**Finding the pressure that gives LiGaSiO4 (C2/m) a chosen maximum zone-centre phonon frequency without LO shift**

In this part I wanted to find out at which pressure the maximum zone-centre phonon frequency without LO shift of LiGaSiO4 (C2/m) reaches 992.04 cm⁻¹, within 3.00 cm⁻¹. To answer this I ran calculations with PBEsol in VASP. Runs were possible only at 0, 4, 8 and 12 GPa, so I had to choose from these values.

I began with a run at 0 GPa, which gave 969.06 cm⁻¹. The starting setting was already at the limit of the range, and the value was too low, so only one direction was left to search. The run with 8 GPa gave 1009.88 cm⁻¹.

Using the last two runs for a linear estimate, I expected the target at roughly 4.5 GPa. At 4 GPa, the closest setting I had, the result was 990.23 cm⁻¹. Because this result is within the tolerance of the target, I did not need any further runs.